# Finding the biaxial strain in the (0001) plane that gives Si (P6_3/mmc) the wanted minimum direct gap

At which biaxial strain in the (0001) plane does the minimum direct gap of Si (P6_3/mmc) reach 1.09 eV, within 0.02 eV? I answer this question with PBEsol calculations in VASP 6.6.1. The settings at which I am able to carry out runs are -2.25, -1.5, -0.75 and 0 %.

I begin at 0 %, which gives 0.97 eV. The first run sat at one end of the available settings and fell short. That leaves me settings on one side only. The next is -0.75 %, and it gives 1.10 eV. That is close enough to the target of 1.09 eV, and I stop after two runs. An interpolation between the runs suggests that exactly 1.09 eV corresponds to about -0.692 %.